## Which of the crystals that contain germanium has the maximum zone-centre phonon frequency without LO shift we want

Out of 11 crystals that contain germanium, we look for one with a maximum zone-centre phonon frequency without LO shift of 251.4 cm⁻¹, within 20.0 cm⁻¹, and compute the maximum zone-centre phonon frequency without LO shift one candidate at a time with MACE-MPA-0 in MACE 0.3.16.

The table gives the mean atomic mass of each candidate, which we know from the start:

```
candidate   structure  mean atomic mass (u)
Si5Ge7             Cm                 54.07
VW3Si4Ge4        Imm2                 83.78
Si2GeSnO8        Cmm2                 31.29
Ni3IrSiGe3         Pm                 76.78
LaGeAs          I-4m2                 95.49
PdRuGe       P6_3/mmc                 93.37
Na2MgGeO4        Pmm2                 25.86
CaGeBC         P4/nmm                 33.88
Co8Si7Ge           Cm                 46.29
NaAgGeO3         Pmm2                 41.91
HfGeO4          P-4m2                 52.52
```

Among crystals that contain germanium, a higher mean atomic mass mostly goes with a lower maximum zone-centre phonon frequency without LO shift, judging by earlier results. That guides our choice here. Our first calculation, for Si2GeSnO8, gives a maximum zone-centre phonon frequency without LO shift of 868.3 cm⁻¹. Since we're above the target, we try VW3Si4Ge4, with its higher mean atomic mass of 83.78 u. It gives 308.5 cm⁻¹. A straight line through the last two results aims at a mean atomic mass near 89.13 u. So we run PdRuGe, whose mean atomic mass of 93.37 u is the closest left, and get 247.6 cm⁻¹. We hit the target with PdRuGe, at 247.6 cm⁻¹, after three runs.